For Mg2PN3 (Cmc2_1), the biaxial strain in the (100) plane is varied until the volume per atom comes within 0.04 Å³ of 11.40 Å³, with each setting calculated in MACE 0.3.16 at the MACE-MPA-0 level. Runs are restricted to the settings -2.4, -1.2, 0, +1.2 and +2.4 %.

The first run is made at 0 % and gives 11.05 Å³. So far the result is too low. It is known that stretching a crystal usually gives it more volume. The search is therefore moved to +2.4 %, and 11.42 Å³ is obtained. The search therefore ends, the target of 11.40 Å³ having been reached within the tolerance after two runs. An exact value of 11.40 Å³ is expected at roughly +2.27 %, as estimated by interpolation between runs.